The question is at which strain along [001] under uniaxial stress the mean nearest-neighbour distance of La2NiO4 (I4/mmm) reaches 2.140 Å, within 0.002 Å. I answer it with SevenNet-l3i5 calculations in SevenNet 0.13.0. I can run the calculations only at the following settings: 0, +1.5, +3 and +4.5 %.

I start at +3 %. The result is 2.169 Å. The result so far is too high. Since stretching a crystal usually moves its atoms apart, I move to +1.5 %, which gives 2.154 Å. A straight line through the last two runs reaches the target at about +0.1 %. The nearest available setting is 0 %, which gives 2.139 Å. The result lies within the tolerance. I end the search after three runs.